Adjusting the biaxial strain in the (001) plane to set the in-plane stress of Fe4Ni (Fmmm)

The question was at which biaxial strain in the (001) plane the in-plane stress of Fe4Ni (Fmmm) would reach −4.0 GPa, within 0.7 GPa. Calculations with PBEsol in VASP were used to answer it. No settings other than -2, -1, +1 and +2 % could be used for the runs.

At −2 %, the first calculation yielded −8.6 GPa.

So far the result had been too low. It is known that more stretching needs more tensile stress. The search therefore moved to −1 %, and this gave −4.1 GPa. It fell within the tolerance, so the search stopped at this point.